## Searching crystals of space group P4mm for a chosen effective electron mass

The goal is an effective electron mass of 0.322 mₑ, with a tolerance of 0.030 mₑ, among 12 crystals of space group P4mm. We work through them one by one with PBE calculations in VASP. The table below lists the minimum direct gap for every candidate, taken from earlier calculations.

```
candidate   minimum direct gap (eV)
Y3AlIn2N6                     0.493
RbNaHI                        3.613
K3TaNb2O9                     2.340
Sr2TiPbO6                     1.232
HfTi2Pb3O9                    2.694
CsTlBrF                       2.782
KTaBi2O6                      1.801
NaHf2BiO6                     2.800
CsRbClF                       4.822
KLaTaBiO6                     1.703
SrTi2SnO6                     2.253
K2Ca2SbAs                     1.429
```

We can lean on what is known for crystals of space group P4mm. There, those with a larger minimum direct gap have mostly shown a larger effective electron mass, and this guides the choice.

So we try HfTi2Pb3O9 first, and the effective electron mass is 0.928 mₑ. Since that's too high, we look for a smaller minimum direct gap. For Y3AlIn2N6 the minimum direct gap is 0.493 eV, and the result is 0.129 mₑ. If we draw a straight line through the last two points, the target sits at a minimum direct gap near 1.025 eV. The closest remaining candidate is Sr2TiPbO6, at 1.232 eV, which gives 0.334 mₑ. This is close enough to the target of 0.322 mₑ, so the search can stop with this crystal.